The search looks among 8 sheets that contain cadmium for one with an ionisation energy of 6.23 eV, within 0.07 eV. Candidates are calculated one by one with PBE+D3(BJ) in the unnamed plane-wave code.

For each candidate, the band gap is known from earlier calculations:

```
candidate                              form  band gap (eV)
CdBr2      turned 180°, Br over a deeper Br            3.1
MgCdI4                             4 layers            2.3
CdMoTeO6                       single layer            3.3
CaCdBr4                            2 layers            3.2
ZnCd3Se4                       single layer            2.0
CaCdI4                             4 layers            2.4
CdCl2                              4 layers            3.6
MgCdCl4                            2 layers            4.1
```

For sheets that contain cadmium, earlier results link the band gap to the ionisation energy: where the band gap is larger, the ionisation energy is mostly higher. The choice of candidates follows this.

The search starts with ZnCd3Se4, which gives 6.08 eV.

This is too low, so a crystal with a larger band gap is next: MgCdI4, at 2.3 eV. It gives 6.23 eV.

This crystal satisfies the target, and no further candidates are needed.